For BaGeO3 (P2_12_12_1), the goal is a lattice parameter c of 12.8457 Å within 0.0200 Å, and the share of Ge replaced by Si that gives it is sought through MACE-MPA-0 calculations in MACE. Runs are possible at 0, 25, 50, 75 and 100 % only, so the answer has to be one of these settings.

At 25 %, the first run yields 13.0212 Å. Since the value is above the target and a single run gives no direction, a second run follows at 75 %, giving 12.8352 Å. Here the target of 12.8457 Å is met within the tolerance, after two runs in total.